**Finding the biaxial strain in the (0001) plane that gives MnSb (NiAs type) the wanted volume per atom**

I need the biaxial strain in the (0001) plane at which MnSb (NiAs type) has a volume per atom of 20.5 Å³, with a tolerance of 0.1 Å³. To find it I ran SevenNet-0 calculations in SevenNet at several settings. Runs are available only at -2, -1, 0, +1 and +2 %.

At −2 % the result is 19.6 Å³.
The value so far is too low. Since stretching a crystal usually gives it more volume, I moved to 0 %, which gave 20.3 Å³.
A straight line through the last two runs reaches the target at about +0.6 %. The nearest available setting is +1 %, which gives 20.6 Å³.
The run at +1 % gives 20.6 Å³ and meets the target. In total I needed three runs.